## Finding the pressure that gives GeO2 (rutile) a chosen lattice parameter c

Here is our question. At which pressure does the lattice parameter c of GeO2 (rutile) reach 2.863 Å, within 0.001 Å? We answer it with PBEsol calculations in Quantum ESPRESSO 7.5. Keep in mind that only a few settings are available. They are 0, 3, 6, 9 and 12 GPa.

We begin at 0 GPa. The first run gives 2.886 Å.

The current value is too high. Here the physics helps, since pressure usually shortens the lattice parameters. The next setting is therefore 3 GPa. It gives 2.880 Å.

The last two runs define a straight line. That line hits the target near 11.5 GPa. We run at 12 GPa, the nearest setting, and obtain 2.862 Å.

That is what we wanted. The target of 2.863 Å is reached within the tolerance, and the search ends after three runs.